# Tuning the transverse strain of Al2CoNi2Ge (P4mm) by strain along [110] under uniaxial stress

The aim is to find the strain along [110] under uniaxial stress at which Al2CoNi2Ge (P4mm) has a transverse strain of 0.454 %, to within 0.080 %. Calculations were carried out with PBE in VASP. The available settings are limited to -2.4, -1.2, +1.2 and +2.4 %.

Starting at +1.2 %, the calculation returns −0.388 %. The result up to this point is too low. Given that a crystal that is stretched in one direction usually shrinks across it, the setting −1.2 % is taken next, and it gives 0.416 %. The result is within the tolerance, so no further runs are needed. The search required two runs in total.